**Which of the crystals of space group Pa-3 has the wanted density**

The task is to find, among 15 crystals of space group Pa-3, one whose density is 6.580 g/cm³ to within 0.100 g/cm³. Each candidate is calculated separately with LDA in CP2K.

Each candidate's mean atomic mass is already available, as the table shows.

```
candidate  mean atomic mass (u)
AlAs                       51.0
CuSe2                      73.8
SnS2                       60.9
ZrTe2                     115.5
MgTe2                      93.2
ZrSe2                      83.1
CdSe2                      90.1
GeS2                       45.6
FeTe2                     103.7
SnO2                       50.2
CuS2                       42.6
SiS2                       30.7
ZnSe2                      74.4
GaAs                       72.3
SiO2                       20.0
```

Among crystals of space group Pa-3, a higher mean atomic mass mostly goes with a higher density, according to earlier results. We use this to choose the next candidate.

For the first candidate, GeS2, the calculation gives 4.403 g/cm³.

Since the value is too low, we choose CdSe2, whose mean atomic mass is higher, at 90.1 u. Its result is 6.351 g/cm³.

The linear estimate from the last two results is a mean atomic mass of about 95.3 u. Of the crystals left, MgTe2, at 93.2 u, is nearest, and it gives 5.399 g/cm³.

The rule of thumb fails for MgTe2, whose result moved away from the target. So the mean atomic mass is not the whole story. We continue the search. Since the value is too low, we choose ZrTe2, whose mean atomic mass is higher, at 115.5 u. Its result is 6.632 g/cm³.

This crystal meets the target of 6.580 g/cm³ within the tolerance, so it is the one we wanted.